### Screening of films with (10-11) faces for a set ionisation energy

Here, 11 films with (10-11) faces are candidates, and the task is to find one whose ionisation energy is 5.574 eV, within 0.100 eV. Ionisation energy is calculated for each in turn with PBEsol in GPAW. Earlier calculations give the band gap for each candidate, as listed below.

```
candidate        crystal structure             film  band gap (eV)
Ti2O3(10-11)                  R-3c            4.2 Å           0.28
BaGe3(10-11)              P6_3/mmc            3.8 Å           0.53
Sc2O3(10-11)                  R-3c            4.4 Å           3.02
B6As(10-11)                   R-3m            9.7 Å           0.17
Mg3P2(10-11)                 P-3m1           12.5 Å           1.36
TiZnO3(10-11)                  R-3            8.4 Å           2.76
Y2TeO6(10-11)                  R-3            4.9 Å           2.88
Na3Sb(10-11)              P6_3/mmc            8.3 Å           0.33
GeO2(10-11)                 P3_121           10.3 Å           0.83
CaCd2Sb2(10-11)              P-3m1            7.1 Å           0.81
Ge2Sn(10-11)                 P-3m1  3.4 Å, H-capped           0.75
```

In earlier results for films with (10-11) faces, crystals with a larger band gap mostly show a higher ionisation energy, and the candidates are chosen accordingly. The first candidate is Ge2Sn(10-11), with an ionisation energy of 4.832 eV. Since the result is too low, Mg3P2(10-11) is chosen for its larger band gap (1.36 eV). It gives 5.556 eV. That value lies within the tolerance, and the search among crystals ends here after two runs.